### Share of Rh replaced by Ir as a control on the lattice parameter a of RhSbSe (P2_13)

We sought the share of Rh replaced by Ir at which the lattice parameter a of RhSbSe (P2_13) reached 6.2248 Å to within 0.0004 Å, using r2SCAN calculations in VASP 6.6.1. The available runs covered 0, 25, 50, 75 and 100 % and no other settings.

The search began at 0 %, with a result of 6.2222 Å. Because the first run, at an extreme setting, already gave a value that was too low, the search could only move in one direction. 50 % came next and gave 6.2270 Å. Following a straight line through the previous two runs to about 27 %, we ran at the nearest setting, 25 %, and obtained 6.2249 Å. That result lay close enough to the target of 6.2248 Å, so no further runs were made.

All runs are collected in the following table in the order they were carried out.

| share replaced (%) | a (Å) |
|---|---|
| 0 | 6.2222 |
| 50 | 6.2270 |
| 25 | 6.2249 |